**Screening crystals of space group P4/mmm for a target shear modulus**

Target: a shear modulus of 43.6 GPa, within 2.0 GPa, among 11 crystals of space group P4/mmm. Each candidate is calculated in turn with PBE in Quantum ESPRESSO 7.5. Each candidate's volume per atom, as obtained in earlier calculations, is given in the table.

```
candidate  volume per atom (Å³)
BaPbO2                    20.02
Ca2TeSe                   29.69
CsPbBrCl2                 39.54
NaCuCl2                   19.52
YAlN2                     12.25
SrCa2SbN                  24.83
CuAu                      14.96
K5ICl4                    34.62
Al2CuRh                   13.46
AgMo3                     16.34
ZrTiGe2                   19.18
```

For crystals of space group P4/mmm, earlier results show that a larger volume per atom mostly goes with a lower shear modulus, and the choice of candidates follows this. First, YAlN2 is calculated: 131.7 GPa. Since the value exceeds the target, K5ICl4 follows, with a larger volume per atom (34.62 Å³) and a result of 5.5 GPa. The last two results, joined by a straight line, point to a volume per atom of about 27.87 Å³. The nearest candidate left is Ca2TeSe (29.69 Å³), which gives 27.2 GPa. A linear estimate from the last two results gives a volume per atom of about 25.96 Å³. The closest remaining candidate, SrCa2SbN at 24.83 Å³, yields 44.6 GPa. The result meets the target of 43.6 GPa within tolerance, and the search ends with this crystal after four runs.